We search 12 crystals of space group P4/mmm for a transverse speed of sound of 5.1 km/s, within 0.1 km/s, with one MACE-MPA-0 calculation in MACE per candidate.

The table lists the volume per atom of each candidate from previous calculations.

<table>
<tr><th>candidate</th><th>volume per atom (Å³)</th></tr>
<tr><td>Zr2CN</td><td>12.578</td></tr>
<tr><td>HfNbN2</td><td>11.350</td></tr>
<tr><td>LaPbBi2</td><td>31.598</td></tr>
<tr><td>FeNiPd2</td><td>13.662</td></tr>
<tr><td>CaMgV2P4</td><td>17.465</td></tr>
<tr><td>Co2PtRuSi8</td><td>14.231</td></tr>
<tr><td>YSc2AlN4</td><td>11.914</td></tr>
<tr><td>Mn2ReSnC</td><td>12.846</td></tr>
<tr><td>CoWSi2Ge2</td><td>13.583</td></tr>
<tr><td>Sr2TiBiO6</td><td>14.441</td></tr>
<tr><td>KRu2BiO6</td><td>12.633</td></tr>
<tr><td>GdPtSn2</td><td>22.622</td></tr>
</table>

Since earlier results for crystals of space group P4/mmm show that a larger volume per atom mostly goes with a lower transverse speed of sound, the choice follows this trend.

1. The search begins with LaPbBi2, with a transverse speed of sound of 0.9 km/s.
2. Since the result is too low, we turn to a smaller volume per atom and take YSc2AlN4 (11.914 Å³). It gives 5.2 km/s.

The search therefore ends here, with this crystal as the one sought.